We want to find the strain along [1-100] under uniaxial stress at which WMoN2 (P6_3/mmc) has a volume per atom of 9.93 Å³, give or take 0.01 Å³. To get there we run LDA calculations in SIESTA. The list of possible settings is short: 0, +1, +2 and +3 %. Nothing outside that list can be run.

At 0 %, our first calculation comes out at 9.79 Å³.

The result is too low. It helps to recall that stretching a crystal usually gives it more volume. Following that, we try +2 %, which gives 9.88 Å³.

The linear estimate from the last two runs is about +3.1 %. We take +3 %, the nearest setting we have, which gives 9.93 Å³.

That falls within the tolerance, so we are done.

Laid out in order, the runs look like this.

\begin{tabular}{lr}
\hline
strain (\%) & volume per atom (Å³) \\
\hline
0 & 9.79 \\
2 & 9.88 \\
3 & 9.93 \\
\hline
\end{tabular}